**How the biaxial strain in the (001) plane controls the volume per atom of Sr2CaRuO6 (I4/m)**

The task is to find the biaxial strain in the (001) plane that brings the volume per atom of Sr2CaRuO6 (I4/m) to 13.942 Å³, within 0.020 Å³. Each run is a calculation with MACE-MPA-0 in MACE 0.3.16. The choice of setting is limited. A run can be made at -2.4, -1.6, -0.8 and 0 % only.

The first run, at 0 %, gives 14.101 Å³.

So far the result is too high. It is known that stretching a crystal usually gives it more volume. The search therefore moves to -0.8 %. The value there is 13.951 Å³. This lies within the tolerance of the target, so the search ends.